# The pressure at which Sc2ZnSi (P4/mmm) reaches a target lattice parameter a

The question here is which pressure sets the lattice parameter a of Sc2ZnSi (P4/mmm) to 3.2549 Å, within 0.0030 Å, and we answer it with LDA calculations in SIESTA. Only the settings 0, 1.5, 3, 4.5 and 6 GPa are open to calculation.

The search begins at 0 GPa, where the result is 3.3143 Å. The current result is too high. It is known that pressure usually shortens the lattice parameters. The search accordingly steps to 1.5 GPa, where the value becomes 3.3001 Å.

A straight line through the last two runs reaches the target at about 6.3 GPa. The nearest available setting is 6 GPa, and it gives 3.2555 Å. At 6 GPa we reach 3.2555 Å, close enough to 3.2549 Å, so the search stops after three runs.